Which pressure brings Ba2SrO3 (P-3m1) to the target mean nearest-neighbour distance?

Here we search for the pressure at which the mean nearest-neighbour distance of Ba2SrO3 (P-3m1) equals 2.6855 Å to within 0.0020 Å, using SevenNet-l3i5 in SevenNet. Calculations are only available at the following settings: 0, 1, 2, 3 and 4 GPa.

The starting point is 0 GPa, with a result of 2.7199 Å. The value so far is too high. Since pressure usually brings the atoms closer together, the next setting to try is 2 GPa, which gave 2.6959 Å. From a straight line through the two latest points, the target should lie near 2.9 GPa. At 3 GPa, the nearest available setting, we get 2.6850 Å. We have our answer: 3 GPa, with a result of 2.6850 Å. That took three runs.

For reference, here are all the runs described above, in the order we made them.

```
pressure (GPa)  mean nearest-neighbour distance (Å)
0                                            2.7199
2                                            2.6959
3                                            2.6850
```